Using LDA in SIESTA 5.4.2, we calculate the effective electron mass of candidates from a set of 10 crystals of space group P4mm, one at a time, until one lies within 0.01 mₑ of 0.56 mₑ. All structures used here were first relaxed with PBEsol.

We start from the band gap of each candidate, which earlier calculations provide. The table shows the values.

| candidate | band gap (eV) |
|---|---|
| Ba2Sr2ZrHf3O12 | 3.4 |
| Ba2Sr2Zr3HfO12 | 3.2 |
| HfSnPb2O6 | 2.3 |
| Sr2ZrHfO6 | 3.3 |
| HfSnO3 | 1.3 |
| ZrHfPb2O6 | 2.1 |
| SrHfO3 | 3.6 |
| HfGeO3 | 1.4 |
| ZrSnPb2O6 | 2.2 |
| CaHfO3 | 3.5 |

Within crystals of space group P4mm, earlier results link the two properties. Crystals with a larger band gap mostly have a larger effective electron mass, and we pick the next candidate with this in mind. Our first candidate, HfSnO3, gives an effective electron mass of 0.33 mₑ. To bring the result up, we choose Sr2ZrHfO6, whose band gap of 3.3 eV is larger. Its result is 0.55 mₑ. This is the crystal we were looking for, so the search stops here.